## Selection by surface energy among films with (10-10) faces

The search concerns which of 10 films with (10-10) faces has a surface energy of 2.096 J/m² to within 0.080 J/m². Candidates are evaluated one by one using PBEsol in Quantum ESPRESSO.

The mean nearest-neighbour distance of each candidate, as known from earlier calculations, is listed in the following table.

| candidate | crystal structure | film | mean nearest-neighbour distance (Å) |
|---|---|---|---|
| GaSb(10-10) | wurtzite | 3.7 Å | 2.616 |
| Ta5NbN6(10-10) | P-62m | 9.0 Å | 2.027 |
| Co2NiSi6(10-10) | P-3m1 | 9.8 Å | 2.271 |
| Ti2Ga(10-10) | P6_3/mmc | 7.7 Å | 2.571 |
| Pb3Te2Se(10-10) | P-3m1 | 15.5 Å | 3.013 |
| NaLaTe2(10-10) | R-3m | 6.6 Å | 3.041 |
| ZnAu(10-10) | NiAs type | 10.2 Å | 2.581 |
| MgGaAu2(10-10) | P6_3/mmc | 11.4 Å | 2.631 |
| ScGaO3(10-10) | P6_3/mmc | 11.4 Å | 1.969 |
| RhPb(10-10) | P6/mmm | 13.1 Å | 2.719 |

Earlier results for films with (10-10) faces show that a larger mean nearest-neighbour distance mostly goes with a lower surface energy, and this trend is used to guide the choice of candidates. GaSb(10-10) is calculated first and gives 0.428 J/m². The result lies below the target, and the next candidate is therefore Ta5NbN6(10-10), whose mean nearest-neighbour distance is smaller at 2.027 Å. A value of 3.551 J/m² is obtained. The target is estimated at a mean nearest-neighbour distance of about 2.301 Å by a straight line through the last two points, and Co2NiSi6(10-10), with 2.271 Å, is the closest remaining choice. It gives 2.132 J/m². This crystal is therefore the one sought, and the search was ended after three runs.